Among 9 crystals of three elements, find one with a band gap of 1.69 eV to within 0.20 eV. Each candidate needs its own SCAN calculation in GPAW 26.7.0. Before these calculations, each crystal structure had been relaxed with PBE. The mean atomic mass is already known for every candidate. It is listed below.

| candidate | mean atomic mass (u) |
|---|---|
| AlCuO2 (P6_3/mmc) | 31 |
| LiAsF6 (R-3) | 24 |
| AlInSe3 (R32) | 76 |
| Pb2SeS (P4/mmm) | 131 |
| Ga4Sb3As (P3m1) | 90 |
| MgHg3S4 (Amm2) | 94 |
| V6GaPb (Pm-3) | 73 |
| Si2GeO6 (C2) | 25 |
| Ge2SnPb (R3m) | 118 |

Earlier work on crystals of three elements helps here. In those crystals, the band gap mostly falls as the mean atomic mass rises. So we pick candidates accordingly.

We begin with V6GaPb. It gives 0.00 eV.

The value falls short. We choose Si2GeO6 next, since its mean atomic mass, 25 u, is lower. It gives 5.20 eV.

That is too high. So we pick a crystal with a higher mean atomic mass: AlCuO2, whose mean atomic mass is 31 u. It gives 2.09 eV.

Consider where the search has led. The rule we followed, together with the results, puts the mean atomic mass of the wanted crystal between 31 u and 73 u. We have no untried candidate in that range, so the search stops. Of all the results, that of AlCuO2 came nearest, at 2.09 eV.